# Finding a crystal with a given net spin moment per atom among films that contain cobalt

Which of 11 films that contain cobalt has a net spin moment per atom of 1.7 μB, within 0.1 μB? The net spin moment per atom is calculated for one candidate at a time with PBE in GPAW 26.7.0. The table lists the density of states near the Fermi level of each candidate, taken from earlier calculations.

```
candidate        crystal structure                     film  DOS within 0.2 eV of the Fermi level (states/eV per atom)
CoNiSi(110)           half-Heusler                    5.7 Å                                                        1.2
AlCo2Ni2Pt(001)                  –  13 Å, Al at the surface                                                        1.1
AlCoAg(11-20)                 P3m1                    7.0 Å                                                        0.7
Co3Ag(111)              Cu3Au type                    8.5 Å                                                        1.0
CaCo2P2(100)                I4/mmm                    7.7 Å                                                        0.5
TiCo(110)                CsCl type                    8.4 Å                                                        0.8
Fe2CoNi(110)                P4/mmm                    5.4 Å                                                        1.1
Co2MoB4(100)                  Immm                    4.5 Å                                                        0.7
Co3Ir(110)                  Cmc2_1                    4.4 Å                                                        1.3
CoCu3(110)                   Fm-3m                    6.1 Å                                                        1.0
CoCu(10-10)              NiAs type                    4.3 Å                                                        0.9
```

Earlier results for films that contain cobalt show that those with a higher density of states near the Fermi level mostly have a larger net spin moment per atom. This guides the choice. The search starts with AlCoAg(11-20), which yields 0.5 μB. The result lies below the target. A crystal with a higher density of states near the Fermi level comes next, AlCo2Ni2Pt(001) (1.1 states/eV per atom), and gives 0.8 μB. To raise the value, the next choice has a higher density of states near the Fermi level: Co3Ir(110), with 1.3 states/eV per atom, giving 1.7 μB. That matches the target of 1.7 μB, and the search among the crystals stops here.